We look among 10 films with (110) faces that contain palladium for one whose net spin moment per atom is 0.88 μB, to within 0.04 μB. Each candidate is calculated separately with PBEsol in VASP 6.6.1.

Known densities of states near the Fermi level of the candidates, from earlier calculations:

\begin{tabular}{lrrr}
\hline
candidate & crystal structure & film & DOS within 0.2 eV of the Fermi level (states/eV per atom) \\
\hline
Co5Pd2(110) & – & 9 Å, Pd at the surface & 1.101 \\
Fe2PdPt(110) & Pmmm & 6.5 Å & 0.869 \\
CoNi2Pd2(110) & I4mm & 7.4 Å & 1.460 \\
CoNiPd2(110) & – & 8 Å, Co at the surface & 1.636 \\
FePd(110) & P4/mmm & 9.4 Å & 0.884 \\
Mn2CoPd(110) & P4/mmm & 8.3 Å & 0.974 \\
Co2NiPd(110) & Pmmm & 8.3 Å & 1.223 \\
Co4AgPd(110) & – & 7 Å, Ag at the surface & 0.915 \\
Ni4PdPt(110) & – & 8 Å, Pd at the surface & 1.696 \\
Fe2PdRu(110) & P4/mmm & 8.4 Å & 1.463 \\
\hline
\end{tabular}

Among films with (110) faces that contain palladium, a higher density of states near the Fermi level has mostly gone with a smaller net spin moment per atom in earlier results, so the search uses that. We start with Co4AgPd(110), which gives 1.23 μB. Too high, so we go to a higher density of states near the Fermi level: Co5Pd2(110) (1.101 states/eV per atom), which gives 1.33 μB. Co5Pd2(110) moves us away from the target instead of toward it. The density of states near the Fermi level alone does not settle it. We go on searching. Since that is too high, we pick a crystal with a higher density of states near the Fermi level, namely Fe2PdRu(110) at 1.463 states/eV per atom. It gives 1.77 μB. The rule of thumb fails for Fe2PdRu(110): its result moves away from the target. The density of states near the Fermi level is not the whole story, and we keep going. Since that is too high, we pick a crystal with a higher density of states near the Fermi level, namely Ni4PdPt(110) at 1.696 states/eV per atom. It gives 0.57 μB. A straight line through the last two results puts the target at a density of states near the Fermi level of about 1.636 states/eV per atom. Of the candidates left, CoNiPd2(110) comes nearest, at 1.636 states/eV per atom, and gives 0.86 μB. This is the crystal that was sought, with a value matching 0.88 μB.